We want the density of CoNiRu (Cm) at 10.044 g/cm³, within 0.007 g/cm³, and need the biaxial strain in the (100) plane that gets us there. Method: SevenNet-0, program: SevenNet. The available settings are limited to -1.2, 0, +1.2 and +2.4 %, and the answer must be sought among these.

Starting point 0 %, result 10.126 g/cm³. The value so far is too high. Since stretching a crystal usually lowers its density, the next run uses +2.4 %, which gives 10.039 g/cm³. That is within the tolerance, so the search stops here after two runs.